The aim was to find, among 11 films with (0001) faces, a crystal with a work function of 3.700 eV within 0.070 eV. Calculations used PBE in CP2K, one candidate after another. The table below lists the mean nearest-neighbour distance of each candidate from earlier calculations.

<table>
<tr><th>candidate</th><th>crystal structure</th><th>film</th><th>mean nearest-neighbour distance (Å)</th></tr>
<tr><td>MoSi2(0001)</td><td>P6_222</td><td>6.6 Å</td><td>2.52</td></tr>
<tr><td>Cu3Sn(0001)</td><td>–</td><td>8 Å, Sn at the surface</td><td>2.65</td></tr>
<tr><td>GaCu6Sn(0001)</td><td>–</td><td>8 Å, Ga at the surface</td><td>2.67</td></tr>
<tr><td>Ge3Br(0001)</td><td>–</td><td>10 Å, H-capped, Br at the surface</td><td>2.41</td></tr>
<tr><td>Lu(0001)</td><td>hcp</td><td>16.1 Å</td><td>3.41</td></tr>
<tr><td>NbSi2(0001)</td><td>P6_422</td><td>6.6 Å</td><td>2.59</td></tr>
<tr><td>NiSi2(0001)</td><td>CdI2 type</td><td>5.3 Å</td><td>2.45</td></tr>
<tr><td>InBi(0001)</td><td>–</td><td>8 Å, In at the surface</td><td>3.19</td></tr>
<tr><td>NbCo3(0001)</td><td>P6_3/mmc</td><td>8.3 Å</td><td>2.48</td></tr>
<tr><td>Cu6IrSn(0001)</td><td>–</td><td>8 Å, Ir at the surface</td><td>2.60</td></tr>
<tr><td>Rh(0001)</td><td>hcp</td><td>8.8 Å</td><td>2.69</td></tr>
</table>

Among films with (0001) faces, a larger mean nearest-neighbour distance mostly goes with a smaller work function, according to earlier results. This trend guided the search.

For Ge3Br(0001), the first candidate, the work function is 5.417 eV. The value is too high. The next candidate, InBi(0001), has a larger mean nearest-neighbour distance of 3.19 Å and gives 3.673 eV. This is the crystal that was sought.